**The formation energy of crystals that contain mercury: a targeted search**

This page records a search among 9 crystals that contain mercury for a formation energy of -0.7409 eV/atom (tolerance 0.0400 eV/atom). Each candidate was calculated individually with PET-OMAD-S as implemented in UPET 0.3.1. Each candidate is listed below together with its known mean atomic mass.

| candidate | mean atomic mass (u) |
|---|---|
| Mg2Hg2SeS3 (R3m) | 78 |
| Hg3As2 (Pn-3m) | 150 |
| MgHg2Te3 (I-4m2) | 135 |
| CsHgIBr2 (P4/mmm) | 124 |
| Mg3HgS4 (P-4m2) | 50 |
| Mg3ZnHg2Se6 (P3m1) | 84 |
| AlAgHg2Se4 (I-42m) | 106 |
| BeHg4Te4Se (R3m) | 140 |
| GaAgHg2S4 (Pmn2_1) | 88 |

Within crystals that contain mercury, the mean atomic mass and the formation energy have mostly risen together in earlier results, those with a higher mean atomic mass having a higher formation energy. The next candidate is chosen accordingly.

For BeHg4Te4Se, the first candidate, the calculated formation energy is -0.1397 eV/atom.

As the result exceeds the target, the search moves to a lower mean atomic mass. The next candidate, GaAgHg2S4 (88 u), yields -0.3573 eV/atom.

The value lies above the target. Mg3HgS4, whose mean atomic mass is lower at 50 u, is therefore calculated next and gives -1.1087 eV/atom.

The last two results define a straight line. It reaches the target at a mean atomic mass of about 69 u. Among those left, Mg2Hg2SeS3 is closest, at 78 u, and gives -0.7576 eV/atom.

The result falls within the tolerance, so this crystal is the one that was looked for, and the search ends after four runs.